**Finding the share of K replaced by Li that gives KI (rock salt) its desired density**

Calculations with PET-OMAD-S, performed in UPET, are used to locate the share of K replaced by Li at which KI (rock salt) has a density of 4.11 g/cm³, within 0.10 g/cm³. Within this study, a crystal can be computed at 0, 25, 50, 75 and 100 % only.

Starting at 50 % gives a value of 3.48 g/cm³. Because the value is below the target and its trend is not yet known, the next run is placed at 0 %. It gives 3.21 g/cm³. The step took the value further from the target, so 75 %, on the opposite side, is tried next. It returns 3.76 g/cm³. The change was in the right sense but too small, and the search proceeds further, to 100 %, where the result is 4.33 g/cm³. None of the available settings reproduces 4.11 g/cm³ within the tolerance. The two adjacent settings 75 % and 100 % give results on either side of it. The closest is 100 %, at 4.33 g/cm³, while a straight line drawn between the two results crosses the target at approximately 90 %.